## Matching a target volume per atom in CdTe (rock salt) through the biaxial strain in the (001) plane

Which biaxial strain in the (001) plane brings the volume per atom of CdTe (rock salt) to 28.402 Å³, give or take 0.030 Å³? The calculations below, done with r2SCAN in VASP, settle it. As for the grid, it covers -0.5, 0, +0.5 and +1 % and nothing in between, since no other settings could be run.

I began at -0.5 % and got 28.039 Å³. Here the physics helps: stretching a crystal usually gives it more volume. With the current value too low, the search moves to 0 %, giving 28.219 Å³.

Drawing a straight line through the last two points puts the target near +0.51 %. At +0.5 %, the closest setting available, the result is 28.403 Å³. That is within tolerance of the target, so the search stops here.